## Adjustment of the mean nearest-neighbour distance of NbIBrO (single layer) through the biaxial strain in its plane

Calculations with PBEsol, performed in CP2K, are used to find the biaxial strain in its plane that brings the mean nearest-neighbour distance of NbIBrO (single layer) to 2.2921 Å within 0.0020 Å. The settings accessible to the calculations are restricted to -0.75, 0, +0.75 and +1.5 %.

At 0 %, a value of 2.3011 Å is obtained.

As the value is too high and one run gives no indication of the direction to take, the calculation is repeated at +1.5 %, yielding 2.2858 Å.

A straight line through the last two results reaches the target at about +0.88 %. The nearest available setting, +0.75 %, gives 2.2923 Å.

This is within the tolerance of the target, 2.2921 Å, and the search was ended after three runs.